## Tuning the mean nearest-neighbour distance of TbCuAs2 (P4/nmm) by biaxial strain in the (001) plane

At what biaxial strain in the (001) plane does TbCuAs2 (P4/nmm) have a mean nearest-neighbour distance of 2.6594 Å, within 0.0020 Å? Calculations with PBEsol in the unnamed plane-wave code answer this. Of all possible settings, only -0.75, 0, +0.75 and +1.5 % are covered by calculations.

The search begins at 0 %, with a result of 2.6498 Å. The value so far is too low. Since stretching a crystal usually moves its atoms apart, the next setting is +0.75 %, on the side this points to. It gives 2.6607 Å. That result meets the target of 2.6594 Å within the tolerance, so no further runs are needed. An exact value of 2.6594 Å corresponds, by interpolation, to about +0.661 %.